**Pressure as a control on the volume per atom of AlGa3As2P2 (Cm)**

The task was to find the pressure that brought the volume per atom of AlGa3As2P2 (Cm) to 22.37 Å³, within 0.05 Å³. Calculations were done with GFN1-xTB in tblite 0.8.0. Runs were possible only at 0, 1, 2 and 3 GPa.

The search began at 0 GPa, with a result of 22.70 Å³.

The value was too high. Since pressure lowers the volume per atom, the next run used 1 GPa, which gave 22.35 Å³.

The value was within the tolerance, which ended the search.